**Selecting from crystals of space group I-4m2 by transverse speed of sound**

Which of 15 crystals of space group I-4m2 reaches a transverse speed of sound of 2.38 km/s, within 0.10 km/s? Each candidate is calculated in turn with r2SCAN in the unnamed code.

For all candidates, the mean atomic mass is known in advance:

| candidate | mean atomic mass (u) |
|---|---|
| Zr2HfTiN4 | 58 |
| Sc2AsPO8 | 27 |
| ZnHg4S5 | 103 |
| Ga3BiAs2 | 95 |
| CaCoNiGe2 | 61 |
| ZrHfS4 | 66 |
| ZrHf2TaN4 | 86 |
| Si2Ge3C | 48 |
| CuAg2Sn | 99 |
| TiWC | 81 |
| AlGa2As3 | 65 |
| Ga2CuPS2 | 50 |
| VWC | 82 |
| SrVNiAs2 | 69 |
| LuNbSiGeO8 | 41 |

Since earlier results for crystals of space group I-4m2 mostly pair a higher mean atomic mass with a lower transverse speed of sound, the search is steered accordingly. First, Sc2AsPO8 is calculated, giving 4.45 km/s. Too high. Moving to a higher mean atomic mass, the next candidate is TiWC (81 u), which gives 3.20 km/s. Since the result lies above the target, the next candidate should have a higher mean atomic mass. The choice is CuAg2Sn (99 u), giving 1.43 km/s. The last two results, joined by a straight line, point to a mean atomic mass of about 89 u. Of the remaining crystals, ZrHf2TaN4, with 86 u, is closest and gives 3.57 km/s. A straight line through the two latest results suggests a mean atomic mass near 93 u. The remaining crystal closest to it is Ga3BiAs2 (95 u), with a result of 2.43 km/s. The crystal sought is thus found, its value meeting the target of 2.38 km/s within the tolerance.